Selecting from films that contain selenium by electron affinity

This record asks which of 14 films that contain selenium has an electron affinity of 3.89 eV, to within 0.08 eV. The electron affinity is calculated for one candidate at a time with HSE06@PBE in GPAW. All structures were relaxed with PBEsol in an earlier step, and were not relaxed again for these calculations. For each candidate, the band gap is already known from earlier calculations and is given here.

| candidate | crystal structure | film | band gap (eV) |
|---|---|---|---|
| MgCd3Se2S2(010) | Cm | 8.4 Å | 2.715 |
| Ge4Te2SeS(010) | Cm | 8.0 Å | 1.052 |
| GePbSeS(110) | Pmn2_1 | 7.6 Å | 1.050 |
| LiAsSe2(110) | C2/m | 16.2 Å | 0.491 |
| NaLiY2Se4(010) | C2/m | 4.1 Å | 3.802 |
| ZnCd2SeS2(010) | Imm2 | 18.2 Å | 2.272 |
| Zr3Hf3Se4O8(001) | – | 8 Å, Se at the surface | 2.638 |
| Rb3Sr3Se2C3O7F3(11-20) | – | 8 Å, Se at the surface | 3.638 |
| Ge2SnTe2Se(010) | Cm | 6.3 Å | 0.741 |
| GaAgSe2(110) | I-42d | 4.2 Å | 3.172 |
| ZnCd2Te2Se(11-20) | P3m1 | 8.8 Å | 2.158 |
| Mg3Se2S(100) | I-4m2 | 6.2 Å | 3.564 |
| MgZn3Se2S2(11-20) | P3m1 | 9.8 Å | 3.305 |
| CaSeO4(001) | I4_1/a | 11.6 Å | 5.504 |

Earlier results for films that contain selenium show that those with a larger band gap mostly have a smaller electron affinity, and this guided the choice of candidates.

A first calculation for GaAgSe2(110) returns 3.50 eV. Too low. Moving to a smaller band gap, the search takes ZnCd2SeS2(010), at 2.272 eV, which returns 4.11 eV. On a linear estimate the target corresponds to a band gap of about 2.597 eV. Among those left, Zr3Hf3Se4O8(001) lies closest with 2.638 eV. Its result is 4.33 eV. Contrary to the rule of thumb, Zr3Hf3Se4O8(001) ended up further from the target. Evidently band gap is not all that counts. The search goes on. To bring the value down, a candidate with a larger band gap is needed. MgCd3Se2S2(010), whose band gap is 2.715 eV, gives 3.88 eV. The search ends with this crystal, whose result is within the tolerance.